Finding the pressure at which La2O3 (P-3m1) reaches a target lattice parameter a

For La2O3 (P-3m1), the pressure is varied until the lattice parameter a comes to 3.9051 Å, within 0.0020 Å. The calculations use PBEsol in VASP. Runs are possible at 0, 3, 6 and 9 GPa only.

A first calculation at 6 GPa yields 3.8753 Å.
Because pressure usually shortens the lattice parameters, a value that is too low calls for a move toward 3 GPa. That run gives 3.8885 Å.
From the last two runs, a linear estimate gives roughly -0.8 GPa. The closest setting that can be used is 0 GPa. It yields 3.9046 Å.
This is within the tolerance, and the search ends after three runs.